A target density of states near the Fermi level among crystals that contain nickel

The search looks among 13 crystals that contain nickel for one with a density of states near the Fermi level of 0.60 states/eV per atom, within 0.02 states/eV per atom. Each candidate is calculated in turn with r2SCAN in VASP 6.6.1. Structure relaxation was done earlier, with PBEsol.

The table below gives the known mean atomic mass of every candidate.

```
candidate,structure,mean atomic mass (u)
HfNi2Sb,P6_3/mmc,104.4
Ta4Co4NiRu,P4/mmm,111.9
Fe2Ni2Pt5Si,P4/mmm,123.3
NiPd2RuSi2,P3m1,71.5
Mn2NiPt,Pmmm,90.9
NdAl2Ni,Cmcm,64.2
Ni3Pd2RuSi3,Amm2,63.8
MnCoNiPd,Pmmm,69.7
SmFeNiSn2,I-4m2,100.5
HfNiSi2Ge2,C2,73.1
Fe2NiPt,R-3m,91.4
Li2NiCuO4,P2/m,25.0
AlNiCuAg,P4mm,64.3
```

The search was guided by earlier results for crystals that contain nickel. In these, the density of states near the Fermi level is mostly higher where the mean atomic mass is higher. The search starts with MnCoNiPd. The result is 0.54 states/eV per atom. The result is below the target. So the next candidate has a higher mean atomic mass: HfNiSi2Ge2, at 73.1 u. It gives 0.51 states/eV per atom. For HfNiSi2Ge2, the value went the wrong way. So the mean atomic mass alone does not decide the result. The search goes on. As the result is too low, the search moves to a higher mean atomic mass, choosing Mn2NiPt (90.9 u). This gives 0.28 states/eV per atom. The result for Mn2NiPt moved away from the target. This goes against the rule of thumb. The mean atomic mass is not all that counts. The search continues. To raise the value, Fe2Ni2Pt5Si was calculated next, its mean atomic mass being 123.3 u and thus higher. The result was 0.79 states/eV per atom. From the last two results, a linear estimate gives a mean atomic mass of about 111.2 u. The next candidate is Ta4Co4NiRu, with 111.9 u. It gives 0.59 states/eV per atom. This is the crystal that was looked for. No further crystals were checked.